The task in this exercise is to find the share of Ge replaced by C that brings the lattice parameter b of Si5Ge6Sn (Pm) to 3.15 Å, to within 0.02 Å, using PET-MAD-S 1.6 as implemented in UPET 0.3.1. Calculations are available only at the following settings: 0, 16.7, 83.3 and 100 %.

Starting at 83.3 %, the calculation yields 3.22 Å. So far the value is above the target. A second point at 16.7 % gives 3.83 Å. The value moved away from the target. Going to the other side, to 100 %, yields 3.16 Å. With this result inside the tolerance, the search ends after three runs.